CeO2 (fluorite): finding the biaxial strain in the (001) plane that gives the wanted density

This entry records a search over biaxial strain in the (001) plane for CeO2 (fluorite). The target is a density of 7.069 g/cm³, within 0.010 g/cm³, and each run is a WC calculation in GPAW. The available runs cover -1.5, -0.75, 0, +0.75 and +1.5 % and nothing in between.

The run at −0.75 % comes out at 7.296 g/cm³. With the value too high, I used what is known from physics: stretching a crystal usually lowers its density. That pointed me to 0 %, and the run gave 7.221 g/cm³.

From a straight line through the last two runs I expect the target near +1.52 %, so I go to +1.5 %, the closest available. The result is 7.073 g/cm³. That meets the target: at +1.5 % the value is 7.073 g/cm³, reached after three runs.